Target for TaGa3 (I4/mmm): a density of states near the Fermi level of 0.650 states/eV per atom, within 0.020 states/eV per atom. I change the thickness of a film with (100) faces and calculate each setting with PBEsol in VASP 6.6.1. Runs are possible at 3.8, 5.7, 7.6 and 9.5 Å and at no other setting.

The first run, at 9.5 Å, gives 0.432 states/eV per atom. My starting point was already at the end of the range, and the result there was too low. That leaves only one direction to go, so the next run was 7.6 Å, which gave 0.479 states/eV per atom. The last step went the right way but not far enough, so I went further, to 5.7 Å. It gives 0.643 states/eV per atom. Good enough: the result is within tolerance, and I made three runs in total.

For the record, these are all the runs in the order they were made.

```
thickness (Å)  DOS within 0.2 eV of the Fermi level (states/eV per atom)
9.5                                                                0.432
7.6                                                                0.479
5.7                                                                0.643
```